We look among 15 crystals of space group R3 for one with a band gap of 1.07 eV, within 0.20 eV. The candidates are calculated one after the other with optB86b-vdW, using VASP. The crystal structures had been relaxed beforehand with another method, PBE. The mean atomic mass of each candidate is known already. The values are these:

| candidate | mean atomic mass (u) |
|---|---|
| LaSc2GaO6 | 39.5 |
| Pd4Se5S3 | 76.4 |
| Li2HfWO6 | 47.2 |
| HfZn2SiO6 | 43.3 |
| Mg2ZrTiS6 | 38.0 |
| Li2HfWSe6 | 85.0 |
| HfZn2PbO6 | 61.2 |
| AlIn3O6 | 46.7 |
| ScIn3O6 | 48.5 |
| Nb2Ag2Se3O3 | 68.6 |
| GaIn3O6 | 51.0 |
| HfZn2GeO6 | 47.8 |
| Sc3AlO6 | 25.8 |
| MnBiO3 | 62.4 |
| Pd4SeS7 | 60.8 |

For crystals of space group R3, previous results indicate that the band gap is mostly smaller where the mean atomic mass is higher. The search makes use of this when choosing the next crystal.

For the first candidate, LaSc2GaO6, the band gap comes out at 4.27 eV. That is too high, so the next candidate is a crystal with a higher mean atomic mass: Pd4Se5S3, whose mean atomic mass is 76.4 u. It gives 0.00 eV. From the last two results, a straight line suggests a mean atomic mass of about 67.2 u. The remaining candidate closest to this is Nb2Ag2Se3O3 (68.6 u), giving 0.00 eV. That is too low, so the next candidate is a crystal with a lower mean atomic mass: Pd4SeS7, whose mean atomic mass is 60.8 u. It gives 0.00 eV. The result is below the target. We therefore move to a lower mean atomic mass and take GaIn3O6 (51.0 u), which gives 1.19 eV. This crystal is therefore the one we were looking for, and no further candidates need checking.